**A crystal with a set lattice parameter a, sought among crystals of the NiAs type**

Which of 10 crystals of the NiAs type has a lattice parameter a of 4.40 Å, within 0.04 Å? Candidates are calculated one after another with r2SCAN, run in GPAW 26.7.0.

The mean atomic mass of each candidate is already known and is listed below.

| candidate | mean atomic mass (u) |
|---|---|
| NiS | 45 |
| InP | 73 |
| NiTe | 93 |
| PtBi | 202 |
| MgPb | 116 |
| PtPb | 201 |
| NiSe | 69 |
| HfC | 95 |
| PdSe | 93 |
| VN | 32 |

The choice was guided by earlier results for crystals of the NiAs type: where the mean atomic mass is higher, the lattice parameter a is mostly larger as well.

HfC is calculated first. Its lattice parameter a comes out as 3.26 Å.

To bring the result up, PtPb is calculated next, with a higher mean atomic mass of 201 u. It gives 4.32 Å.

The result is too low, so a crystal with a higher mean atomic mass is taken next: PtBi, with 202 u. It gives 4.38 Å.

With this, a crystal matching the target of 4.40 Å is identified. The search ends here.